# Looking through crystals that contain gold to match a required band gap

I wanted to find out which of 10 crystals that contain gold had a band gap of 1.6 eV, within 0.1 eV. The candidates were calculated one at a time with PBEsol+D3 in GPAW. Before these calculations, all structures had been relaxed with PBE. The table below gives the mean atomic mass of every candidate, which was known before the search.

| candidate | structure | mean atomic mass (u) |
|---|---|---|
| AuI | wurtzite | 161.9 |
| Cu2AuAsS4 | P-42m | 65.9 |
| InAuSeS | I2_12_12_1 | 105.7 |
| LiAuTe | Fddd | 110.5 |
| Li5AuCl6 | R3 | 37.0 |
| Cu3AuSn4 | P2/m | 107.8 |
| Cu2AuAsTe4 | P-42m | 113.7 |
| Cu5AuCl6 | R3 | 60.6 |
| Au2AsPO8 | C2 | 52.3 |
| Ag5AuCl6 | R3 | 79.1 |

For crystals that contain gold, earlier results had shown that a higher mean atomic mass mostly went with a smaller band gap. The next candidate was chosen with this in mind.

1. I started with Cu2AuAsTe4, which gave 0.0 eV.
2. To bring the value up, a candidate with a lower mean atomic mass was needed. The choice was Au2AsPO8, at 52.3 u, and its result was 1.6 eV.

Since this was close enough to 1.6 eV, this crystal was the one looked for and the search ended after two runs.